### The share of As replaced by P at which Al3Ga2InAs6 (Cm) attains a specified density

At which share of As replaced by P does the density of Al3Ga2InAs6 (Cm) reach 4.44 g/cm³, within 0.06 g/cm³? This is determined here through PET-OMat-S calculations in UPET. The runs were restricted to 0, 16.7, 66.7, 83.3 and 100 %, and no other settings can be evaluated.

The search begins at 66.7 %, which gives 3.72 g/cm³. A second run is needed to find the direction, the first value being too low. It is made at 100 % and gives 3.32 g/cm³. A linear estimate from the last two results places the target near 7 %. At 0 %, the closest setting available, the value is 4.42 g/cm³. The value is sufficiently close to the target of 4.44 g/cm³, and the search is complete after three runs.

For reference, every run from the preceding account is given below in the sequence in which it was made.

| share replaced (%) | density (g/cm³) |
|---|---|
| 66.7 | 3.72 |
| 100 | 3.32 |
| 0 | 4.42 |